Of 14 crystals of three elements, which reaches a minimum direct gap of 0.832 eV, within 0.200 eV? Calculations with r2SCAN in GPAW 26.7.0 answer this, one candidate at a time.

The volume per atom of each candidate, known from earlier calculations, is listed below.

```
candidate,structure,volume per atom (Å³)
Na3YF6,Fm-3m,16.1
Mg5CdO6,P4/mmm,10.2
Al3As2N,Imm2,17.8
CsCaF3,cubic perovskite,18.5
CaZn2As2,P-3m1,20.8
GeSnSe2,Cmc2_1,26.0
Ba2HgH6,I4/mmm,15.2
Mg4Cl5F3,P-43m,17.0
TiSnO3,Amm2,12.7
LuAgO2,R-3m,15.7
GeSnTe2,R-3m,29.2
MgHgS2,R3m,24.4
CaCo2O4,spinel,10.7
GaAl3As4,P-43m,22.9
```

The choice is guided by earlier results for crystals of three elements: a larger volume per atom usually comes with a smaller minimum direct gap.

For CaCo2O4, the first candidate, the minimum direct gap is 1.829 eV.

The value lies above the target, so TiSnO3 is chosen for its larger volume per atom, 12.7 Å³. It yields 2.092 eV.

TiSnO3 gives a result further from the target, contrary to the rule of thumb. So more than volume per atom matters. To bring the value down, LuAgO2 is next, as its volume per atom is larger (15.7 Å³). The result is 3.304 eV.

The rule of thumb fails for LuAgO2, whose result lies further from the target. The volume per atom is not the only factor. With the result above the target, I go to a larger volume per atom and calculate CaZn2As2 (20.8 Å³). It gives 0.878 eV.

This meets the target within the tolerance, so the search ends here with this crystal.